For ZrTiSi2 (P2_1/m), we search for the biaxial strain in the (001) plane that brings the density to 4.879 g/cm³, allowing a deviation of 0.007 g/cm³. All runs use MACE-MPA-0 in MACE. Only the following settings are available for runs: -0.8, 0, +0.8 and +1.6 %.

Starting at 0 %, we find 4.965 g/cm³. Because stretching a crystal usually lowers its density, a result that is too high points toward +0.8 %. Running at +0.8 %, we obtain 4.921 g/cm³. If the value changes linearly, the target lies at about +1.56 %. So we take +1.6 %, the nearest setting, and find 4.879 g/cm³. This result is close enough to the target of 4.879 g/cm³, and we stop here after three runs.

For reference, all runs are collected in the following table in the order they were made.

| strain (%) | density (g/cm³) |
|---|---|
| 0 | 4.965 |
| 0.8 | 4.921 |
| 1.6 | 4.879 |